Here 11 point defects in crystals that contain rubidium are screened for a change in volume per atom of 2.2 %, with a tolerance of 0.3 %, by calculating one candidate after the other with PBEsol in Quantum ESPRESSO.

For each candidate, the distance to the site's neighbours is known from previous calculations and is shown below.

```
candidate	crystal structure	defect	mean distance to neighbours (Å)
CsRbSnI6	F-43m	16.7% Te	2.8749
Rb2KFeF6	Fm-3m	Ba-doped, cell of 40 atoms	2.4818
RbYF4	R-3m	Zr-doped, cell of 24 atoms	2.2524
RbLaTiO4	I4mm	N-doped, cell of 35 atoms	1.8357
RbCuO	I4/mmm	25% N	1.7840
RbIO3	R3m	25% Ba	3.0637
RbAuO	I4/mmm	8.33% F	2.5950
Rb2MgF4	I4/mmm	Au-doped, cell of 35 atoms	2.2438
RbZn4As3	P4/mmm	Te-doped, cell of 32 atoms	2.8415
Rb2IBrO6	R3m	16.7% N	1.9117
CsRbNiF6	F-43m	Ba-doped, cell of 36 atoms	2.8801
```

Earlier results for point defects in crystals that contain rubidium show that those with a larger distance to the site's neighbours mostly have a smaller change in volume per atom, which helps guide the choice of the next candidate.

RbAuO with 8.33% F was calculated first and gives a change in volume per atom of 0.9 %. As the result lies below the target, the search continues with Ba-doped Rb2KFeF6, where the distance to the site's neighbours is smaller at 2.4818 Å, and obtains 2.4 %. This is the one we were after, which ends the search after two runs.